This entry determines the biaxial strain in the (001) plane at which Na3ClO (Pm-3m) attains a birefringence of -0.0044, within a tolerance of 0.0006. The calculations use LDA and were run in VASP 6.6.1. Calculations can be performed only at the following settings: -2, -1, 0, +1 and +2 %.

The first run, at 0 %, gives 0.0000. The value exceeds the target. One run alone does not indicate the direction of change, so a further run follows at +2 %, giving -0.0061. According to a straight line through the last two points, the target lies at about +1.4 %. Of the available settings, +1 % is nearest. It yields -0.0029. No available setting meets the tolerance. The results for +1 % and +2 %, which are neighbours, enclose the target of -0.0044, and linear interpolation between them places it at about +1.5 %. The nearest result is that of +1 %, namely -0.0029.